Which of 15 films that contain selenium has an ionisation energy of 5.56 eV, within 0.06 eV? The ionisation energy is calculated with LDA in SIESTA, one candidate at a time.

The following table gives each candidate with its band gap, taken from earlier calculations.

| candidate | crystal structure | film | band gap (eV) |
|---|---|---|---|
| GaCuSe2(110) | I-42d | 5.9 Å | 0.624 |
| GeSnTeSe(11-20) | R3m | 4.2 Å | 0.830 |
| Cd2TeSe(100) | Pmn2_1 | 8.9 Å | 1.493 |
| CdSe(110) | zinc blende | 4.3 Å | 2.026 |
| Mg4Se3S(11-20) | R3m | 6.2 Å | 2.700 |
| MgZnSe2(10-10) | P6_3mc | 10.8 Å | 1.794 |
| MgZnSeS(11-20) | P3m1 | 8.1 Å | 2.782 |
| InCuSe2(110) | I-42d | 4.1 Å | 1.273 |
| Pb2TeSe(11-20) | R-3m | 8.9 Å | 0.910 |
| CdHgSeS(11-20) | P3m1 | 8.5 Å | 1.434 |
| Zn2TeSe(11-20) | R3m | 8.3 Å | 1.883 |
| Zn2SeS(11-20) | P3m1 | 3.9 Å | 3.280 |
| Pb2SeS(100) | P4/nmm | 8.6 Å | 0.948 |
| CuBiSeO(100) | P4/nmm | 3.9 Å | 0.471 |
| GeSnSe2(110) | Cmc2_1 | 12.5 Å | 0.646 |

Earlier results for films that contain selenium show that those with a larger band gap mostly have a higher ionisation energy. This trend guides the choice of candidates.

A first calculation for GeSnSe2(110) gives 4.72 eV.

This is too low, so a crystal with a larger band gap is next: MgZnSe2(10-10), with a band gap of 1.794 eV. It gives 5.85 eV.

A linear estimate from the last two results places the target near a band gap of 1.499 eV. The closest remaining candidate is Cd2TeSe(100), at 1.493 eV, with 5.71 eV.

From a straight line through the two latest results, the target corresponds to a band gap of roughly 1.170 eV. Among the remaining crystals, InCuSe2(110) (1.273 eV) is closest. Its result is 5.54 eV.

This crystal satisfies the tolerance and is the one looked for, and the search concludes after four runs.